We sought the share of Hf replaced by Si at which the volume per atom of Hf3GeO8 (C2/m) reaches 10.898 Å³, within 0.300 Å³, using MACE-MPA-0+D3(BJ) calculations in MACE. Only the settings 0, 33.3, 66.7 and 100 % are accessible in the present set of runs.

At 33.3 %, the initial calculation yields 10.402 Å³. This is too low. Since one run does not show which direction to take, a second run was made at 66.7 %, giving 9.292 Å³. That step moved away from the target. Reversing direction to 0 % yields 11.767 Å³. No setting reached the target of 10.898 Å³. The neighbouring settings 0 % and 33.3 % bracket it, but neither result lies within the tolerance. The closest is 33.3 %, with 10.402 Å³, and linear interpolation between the two results places the target at about 21 %.